The task: find the thickness of a film with (100) faces at which CoNiSi2 (Pmn2_1) has a density of states near the Fermi level of 0.50 states/eV per atom, give or take 0.01 states/eV per atom. Calculations with PBE, run in CP2K, will answer it. You cannot pick any value you like here. Runs are possible at 4.7, 6.3, 7.9 and 9.5 Å, and at no other settings.

To begin, a run at 4.7 Å yields 0.60 states/eV per atom. The first run already used a setting at the end of the range, and its value came out too high. That leaves only the settings on one side of it, so the next run uses 6.3 Å. It gives 0.52 states/eV per atom. The direction was right, yet the step was too small. Going on to 7.9 Å gives 0.49 states/eV per atom. That is within the tolerance of the target, so the search is finished.